## Which biaxial strain in the (001) plane gives the wanted mean nearest-neighbour distance for W2Mo2SeS7 (Pm)

I looked for the biaxial strain in the (001) plane at which W2Mo2SeS7 (Pm) has a mean nearest-neighbour distance of 2.4023 Å, within 0.0010 Å. The runs used r2SCAN+D3(BJ) in VASP. The calculations can only be done at -2.4, -1.6, -0.8 and 0 %, so those are the values to pick from.

I began with a run at 0 %. It came out at 2.4103 Å. The value is too high. From physics, stretching a crystal usually moves its atoms apart. So the next run uses −0.8 %. The result is 2.4051 Å.

A straight line through the two latest results hits the target near −1.23 %. The nearest setting is −1.6 %, and there the result was 2.4001 Å. Neither −1.6 % nor −0.8 % is within the tolerance, though 2.4023 Å lies between their results. They are neighbours, so nothing is left to try. The nearer one is −1.6 %, at 2.4001 Å. A linear estimate gives about −1.25 %.